# Mean nearest-neighbour distance of CrMoB8 (C2/m) as a function of pressure

Exercise: at which pressure does the mean nearest-neighbour distance of CrMoB8 (C2/m) reach 1.8378 Å, within 0.0008 Å? We answer this with PET-OMat-S calculations in UPET. Consider only 0, 3, 6 and 9 GPa, since runs at any other setting are not possible here.

At 3 GPa, the calculation yields 1.8322 Å. The value so far is too low. Since pressure usually brings the atoms closer together, the next setting is 0 GPa. It gives 1.8376 Å. Since this agrees with the target 1.8378 Å within the tolerance, the search stops here.